Problem: find a crystal among 13 crystals of space group Pmn2_1 with a mean nearest-neighbour distance of 2.108 Å, within 0.030 Å. Method: calculate the mean nearest-neighbour distance with SevenNet-l3i5 in SevenNet, candidate by candidate.

For all candidates, the mean atomic mass is known in advance:

| candidate | mean atomic mass (u) |
|---|---|
| TiCO4 | 20.65 |
| NbCo2MoSi2 | 60.48 |
| Cu2HgSiS4 | 60.50 |
| Si2Ge3Sn | 65.46 |
| ZrHfO4 | 55.62 |
| CoNiSiGe | 54.59 |
| NiRuGe2 | 76.26 |
| ZnNiB | 44.96 |
| PbSO4 | 50.54 |
| ZrGeO4 | 37.98 |
| ZrNbO4 | 41.35 |
| TiNiSi2 | 40.68 |
| Na2CoGeO4 | 30.19 |

Among crystals of space group Pmn2_1, a higher mean atomic mass mostly goes with a larger mean nearest-neighbour distance, according to earlier results. We use this to choose the next candidate. Our first choice is Cu2HgSiS4, and its mean nearest-neighbour distance is 2.253 Å. Too high. A lower mean atomic mass should help, so the next candidate is CoNiSiGe, with a mean atomic mass of 54.59 u. It gives 2.310 Å. The rule of thumb fails for CoNiSiGe, whose result moved away from the target. So the mean atomic mass is not the whole story. We continue the search. Since the value is too high, we choose ZnNiB, whose mean atomic mass is lower, at 44.96 u. Its result is 2.094 Å. Since this result lies within the tolerance, this crystal is the one sought.